Finding the right biaxial strain in the (100) plane for a chosen volume per atom in TiO2 (Pbcn)

The question here is which biaxial strain in the (100) plane brings the volume per atom of TiO2 (Pbcn) to 10.353 Å³, within 0.020 Å³. We answer it with PBE calculations in VASP. Results can be obtained for -1.5, -0.75, 0, +0.75 and +1.5 % and nothing in between.

To begin with, a run at 0 % gives 10.498 Å³. Physics gives a clear hint here, since stretching a crystal usually gives it more volume. As the value so far is too high, the next step is -0.75 %, which yields 10.420 Å³. Drawing a straight line through the last two results puts the target near -1.39 %. We take -1.5 %, the closest setting on offer, and get 10.341 Å³. This is close enough to the target of 10.353 Å³, and the search stops.

Here is the full list of runs, set out in the order in which they were made.

```
strain (%)	volume per atom (Å³)
0	10.498
-0.75	10.420
-1.5	10.341
```